The question is at which biaxial strain in the (111) plane the mean nearest-neighbour distance of MgO (rock salt) reaches 2.154 Å, within 0.002 Å. We answer it with PBE calculations in CP2K. The available runs are at -1, 0, +1 and +2 % only.

The first run, at 0 %, gives 2.130 Å. We are too low at the moment. We know that stretching a crystal usually moves its atoms apart. That points to +2 %, which gives 2.154 Å. This is close enough to 2.154 Å, within the tolerance. The search ends after two runs.